Calculations with PET-OMat-S, carried out in UPET 0.3.1 for one candidate after another, are used to find which of 12 crystals that contain niobium has a Young's modulus of 206 GPa within 20 GPa. Earlier calculations give the formation energy of each candidate, as listed in the following table.

| candidate | structure | formation energy (eV/atom) |
|---|---|---|
| TiNb3Al2Cu6 | P-3m1 | −0.03 |
| ZrNb2Mo3N6 | P3m1 | −0.70 |
| TaNbGe2BiSb | Imm2 | −0.13 |
| NbMo | Cmm2 | −0.05 |
| Nb5V2 | C2/m | 0.06 |
| Zr2NbC | P6_3/mmc | −0.35 |
| Nb6SnPb | Pm-3 | −0.03 |
| Nb2WCN2 | Amm2 | −0.74 |
| HfTaNb2N4 | P4mm | −1.17 |
| NbV3C4 | Cmmm | −0.44 |
| ZrHfNb2N4 | Pmc2_1 | −1.41 |
| NbRuN2 | P2/m | −0.18 |

In the search that follows, one guide is the trend seen earlier for crystals that contain niobium: where the formation energy is higher, the Young's modulus is mostly lower.

1. The search starts with Nb5V2. Its Young's modulus is 47 GPa.
2. The result lies below the target. The next candidate therefore has a lower formation energy, namely NbV3C4 at −0.44 eV/atom, and gives 457 GPa.
3. According to a straight line through the two most recent results, the target corresponds to a formation energy of about −0.13 eV/atom. Of the crystals not yet calculated, TaNbGe2BiSb, with −0.13 eV/atom, lies nearest, and it gives 172 GPa.
4. The linear estimate from the last two results is a formation energy of about −0.17 eV/atom. Closest to this among those left is NbRuN2 at −0.18 eV/atom, giving 243 GPa.

In this case the search yields no crystal that meets the requirement. According to the calculations and the rule that directed the choice of candidates, the formation energy sought lies between −0.18 eV/atom and −0.13 eV/atom. None of the untried crystals has a value there. The closest of the results, 172 GPa, was obtained for TaNbGe2BiSb in the course of four runs.